Tuning the ionisation energy of Ag2S (Cmcm) by thickness of a film with (010) faces

This search varies the thickness of a film with (010) faces for Ag2S (Cmcm). The target is an ionisation energy of 5.501 eV, give or take 0.020 eV. The calculations use PBE in GPAW. We can run at 3.7, 7.4, 11.1 and 14.8 Å. No other settings are possible.

A run at 14.8 Å comes first. It gives 5.443 eV. The first run at an extreme setting gave a value that was too low. This leaves settings on one side only. We therefore try 7.4 Å. The result is 5.635 eV. Since the target falls between the results at 7.4 Å and 14.8 Å, 11.1 Å comes next. There the value is 5.511 eV. This is within the tolerance of the target, 5.501 eV. The search ends here, after three runs.